Which of 11 crystals that contain aluminium has a transverse speed of sound of 5.147 km/s, within 0.100 km/s? Calculations with PET-OMat-S in UPET are run for one candidate at a time. The mean atomic mass of each candidate needs no new calculation. It is given in the table below.

| candidate | structure | mean atomic mass (u) |
|---|---|---|
| TiNbAl6 | C2/m | 38 |
| AlGa2AsN2 | Imm2 | 45 |
| Al2NiAu | P3m1 | 77 |
| VAlCoCu | P4mm | 50 |
| Ti4AlSi4Ge3 | C2 | 46 |
| Al3GaIn2Sb6 | P3m1 | 93 |
| AlCu4Ag3 | Pmm2 | 76 |
| Sc2AlGa4InAs8 | Pm | 69 |
| Al2GaIn2Sb5 | Cm | 96 |
| Al6AsN5 | P31m | 26 |
| AlGaIn2As3P | Pmm2 | 73 |

Earlier work on crystals that contain aluminium links the mean atomic mass to the transverse speed of sound inversely. Where the mean atomic mass is higher, the transverse speed of sound mostly falls. This guides the selection.

The calculation begins with Al3GaIn2Sb6 and yields 2.209 km/s. The result is below the target. Moving to a lower mean atomic mass leads to TiNbAl6, whose mean atomic mass is 38 u. The calculation gives 4.661 km/s. A linear estimate based on the two most recent results suggests a mean atomic mass of about 27 u. The nearest remaining crystal is Al6AsN5, whose mean atomic mass is 26 u. It gives 5.118 km/s. With this result the sought crystal is found. The search is complete.